Goal: a longitudinal speed of sound of 9.6 km/s, within 0.1 km/s. Candidates: 10 crystals that contain silicon. Method: PET-OMat-S in UPET, one candidate per run. The mean atomic mass is already known for each candidate. The table lists it.

```
candidate   structure  mean atomic mass (u)
SrNiSi2O6        C2/c                 29.85
BaSi2          P4_332                 64.50
SiGe               Pm                 50.36
Si4SnC             Cm                 40.51
SiGe5C4            Cm                 43.93
Si3Sn4C          Pmm2                 71.39
HfNbCo4Si4       Cmmm                 61.95
Si3Sn            Cmcm                 50.74
Co2Si3Ge        Pn-3m                 45.79
Si4SnC5            Cm                 29.11
```

For crystals that contain silicon, a higher mean atomic mass mostly means a lower longitudinal speed of sound. We use this to choose the next candidate. We calculate HfNbCo4Si4 first. It gives 6.4 km/s. This is too low. So the next crystal should have a lower mean atomic mass. We take Si4SnC5, with mean atomic mass 29.11 u. It gives 9.6 km/s. This is the crystal we wanted. It took two runs.